Calculations with mBEEF in VASP are made for one candidate at a time, to find which of 14 crystals that contain gallium has an effective hole mass of 0.145 mₑ within 0.030 mₑ.

Values of the band gap, obtained in earlier calculations, are given for each candidate in the following table.

| candidate | band gap (eV) |
|---|---|
| LiGaSeS (I2_12_12_1) | 3.30 |
| GdGaO3 (cubic perovskite) | 2.29 |
| LiGaSe2 (I-42d) | 2.82 |
| NaGaSnS4 (I-4) | 2.95 |
| GaAgSnS4 (I-4) | 1.85 |
| GaAg2BSe4 (I-4) | 1.32 |
| AgGaS2 (I-42d) | 1.65 |
| GaAg2BS4 (I-4) | 2.19 |
| GaAg2BSe2S2 (C2) | 1.75 |
| LiGaSnS4 (I-4) | 2.82 |
| Al2GaSbP2 (Imm2) | 1.24 |
| Ga2GeS (I-42d) | 1.07 |
| Ga2GeSe (I-42d) | 0.69 |
| Al2GaP2N (Imm2) | 1.21 |

It is known from earlier results for crystals that contain gallium that the effective hole mass is mostly larger when the band gap is larger. The search is directed accordingly. For AgGaS2, taken first, the effective hole mass is found to be 0.630 mₑ. Too high a value is obtained, so the search moves to a smaller band gap. For Ga2GeSe, with 0.69 eV, the result is 0.158 mₑ. The target value of 0.145 mₑ is reached with this crystal, after two runs in total.